### Search for a target minimum direct gap among crystals of space group R3m

I go through 9 crystals of space group R3m one by one, calculating the minimum direct gap with PBEsol in VASP, until one is within 0.050 eV of 1.312 eV. Earlier calculations give the following mean nearest-neighbour distance for the candidates:

```
candidate	mean nearest-neighbour distance (Å)
Al4GaAs2P3	2.3894
ZnAlAsSe	2.4289
ScAl2InN4	2.1338
Zn3PbS4	2.3784
ZrSi2N4	1.8601
MgHgTe2	2.7981
Cs2TeI3Br3	3.0647
BaSrNF	2.6459
Ca2TiSnO6	2.0382
```

My choice follows earlier results for crystals of space group R3m, in which a larger mean nearest-neighbour distance mostly came with a smaller minimum direct gap.

First candidate: Ca2TiSnO6. Its minimum direct gap comes out as 3.145 eV. Too high, so next a crystal with a larger mean nearest-neighbour distance: MgHgTe2, at 2.7981 Å. It gives 0.244 eV. Drawing a straight line through the last two points, I expect the target near a mean nearest-neighbour distance of 2.5183 Å. I take ZnAlAsSe (2.4289 Å) and get 1.327 eV. That is the one. I stop here.